At what pressure does the density of Sn3As4 (P-43m) reach 6.097 g/cm³, within 0.020 g/cm³? We answer this with MS2 calculations in VASP. The calculations can be done at 0, 1, 2 and 3 GPa. No other settings are available.

We start at 0 GPa. The result is 5.702 g/cm³. With the value too low, we look to what we know: pressure raises the density. This points to 2 GPa, which gives 5.978 g/cm³. A straight line through the last two runs reaches the target at about 2.9 GPa. The nearest available setting is 3 GPa. It gives 6.093 g/cm³. That is within the tolerance, so the search stops here.